The question is which of 14 crystals of space group P6_3/mmc that contain silicon has an elastic constant C44 of 76.6 GPa, within 6.0 GPa. The elastic constant C44 is calculated for one candidate at a time with PBEsol in the unnamed plane-wave code. For each candidate we already have the formation energy from earlier calculations:

```
candidate	formation energy (eV/atom)
MnAl2Si	-0.33
Al3SiC2	0.13
Zr2RuSi	-0.28
LiLaSi	-0.52
Ta3SiC2	-0.62
NaCuSi	0.19
Ti2SiN	-1.37
LaZnSi	-0.67
Mn3Si	-0.26
Mo3SiC2	-0.10
HfTiSi	-0.63
Ti3SiC2	-0.93
V4SiC3	-0.60
Ta4SiC3	-0.64
```

Among crystals of space group P6_3/mmc that contain silicon, the earlier results show a trend: a higher formation energy mostly comes with a lower elastic constant C44. This tells us where to look.

For the first calculation I took LiLaSi. The result is 47.6 GPa.

The value is below the target. A crystal with a lower formation energy is needed, so I took LaZnSi (formation energy of -0.67 eV/atom), and it gives 63.8 GPa.

The linear estimate from the last two results is a formation energy of roughly -0.79 eV/atom. Ti3SiC2, with -0.93 eV/atom, is the closest of those left, and its result is 167.3 GPa.

So the search stops here without a hit. From what we have computed and the rule we followed, the formation energy of the wanted crystal should lie between -0.93 eV/atom and -0.67 eV/atom. None of the remaining untried candidates lies there, and the nearest value we found was 63.8 GPa, for LaZnSi.